Screening crystals that contain lead by volume per atom

The question now is which of 13 crystals that contain lead has a volume per atom of 13.9 Å³, to within 0.5 Å³. I calculate the volume per atom with PBEsol in the unnamed plane-wave code, one candidate at a time. The following table gives the mean atomic mass of the candidates, which is known beforehand.

| candidate | structure | mean atomic mass (u) |
|---|---|---|
| SnPb2S3 | Immm | 104.88 |
| BaAl2Pb3Bi2O12 | I4mm | 71.14 |
| Si9Pb | C2 | 46.00 |
| CaWPb2O6 | I4/m | 73.43 |
| Mg2SiPb | P6_3/mmc | 70.97 |
| SrCuPbO3 | C2/c | 67.73 |
| InAu2Sn2Pb | R3m | 158.90 |
| PbBiSbS3O3 | P1 | 75.79 |
| Ti2SnPb3O9 | P4/mmm | 65.34 |
| RePbF6 | R-3m | 63.42 |
| In2Pb3O6 | I4/mmm | 86.11 |
| GePb | zinc blende | 139.91 |
| RuPbBi2O6 | Pmm2 | 82.22 |

Within crystals that contain lead, earlier results point to a trend: the mean atomic mass and the volume per atom mostly increase together. I choose the next candidate with this in mind.

For BaAl2Pb3Bi2O12, the first candidate, I find 13.3 Å³. The value falls short, so I look for a higher mean atomic mass and pick CaWPb2O6, at 73.43 u. Its result is 13.9 Å³. That meets the target 13.9 Å³ within the tolerance, so the search ends with this crystal.